For Ti4AlInC2 (P-6m2), which biaxial strain in the (0001) plane gives a strain normal to the plane of 1.4 %, within 0.1 %? I find out by running PBE calculations in CP2K. Runs are available at -3, -1.5, +1.5 and +3 % and at no other setting.

Starting at +3 %, I obtain -1.3 %. With the value too low, I look at what we know: a crystal that is stretched in a plane usually gets thinner across it. This points me to +1.5 %, and that run gives -0.6 %.

I fit a straight line to the last two runs and read off about -2.8 %. The run at -3 %, the nearest available setting, gives 1.4 %. That is close enough to 1.4 %, and the search ends.

The table below lists all the runs I have just described, in the order in which I made them.

```
strain (%),normal strain (%)
3,-1.3
1.5,-0.6
-3,1.4
```